I wanted to find which of 10 crystals of space group Cmcm that contain oxygen has a density of states near the Fermi level of 0.420 states/eV per atom, within 0.008 states/eV per atom, calculating the density of states near the Fermi level for one candidate at a time with PBE in Quantum ESPRESSO 7.5.

From earlier calculations I already have the mean nearest-neighbour distance for every candidate, as shown in the following table.

| candidate | mean nearest-neighbour distance (Å) |
|---|---|
| SrRuO3 | 2.1138 |
| BaCoSO | 2.2667 |
| BaCoSeO | 2.3067 |
| CaCuSO | 2.1864 |
| CaFeSO | 2.2036 |
| BaNiSeO | 2.2793 |
| TiFeO3 | 2.0103 |
| SrCuO2 | 2.0498 |
| CaIrO3 | 2.0867 |
| CaCoSO | 2.1668 |

To choose among the candidates, I rely on earlier results for crystals of space group Cmcm that contain oxygen, which show that those with a larger mean nearest-neighbour distance mostly have a higher density of states near the Fermi level.

1. I began with BaNiSeO, whose density of states near the Fermi level I calculated as 0.702 states/eV per atom.
2. The result is above the target. Next came CaIrO3, with a smaller mean nearest-neighbour distance of 2.0867 Å, which gave 0.491 states/eV per atom.
3. Linear estimate: mean nearest-neighbour distance of about 2.0219 Å. Nearest remaining candidate: TiFeO3, 2.0103 Å. Result: 0.418 states/eV per atom.

With this result inside the tolerance, I have found the crystal, after three runs.